The goal is a density of 8.34 g/cm³ for In2Pd3PCl (R3m), within 0.04 g/cm³, by adjusting the pressure. The runs below were done with PBEsol in VASP. Of all the settings one might want, only 0, 2.5, 5 and 7.5 GPa can actually be computed.

A first run at 2.5 GPa comes out at 8.07 g/cm³. So far the result is too low, and because pressure raises the density, the search moves to 7.5 GPa. That run gives 8.45 g/cm³. The linear estimate from the last two runs is about 6.1 GPa. The nearest setting I can use is 5 GPa, and it gives 8.27 g/cm³. Between the neighbouring settings 5 GPa and 7.5 GPa the result passes through 8.34 g/cm³, but neither run lands within tolerance, so no setting qualifies. The nearest is 5 GPa, giving 8.27 g/cm³. A linear estimate between the two places the target near 6.0 GPa.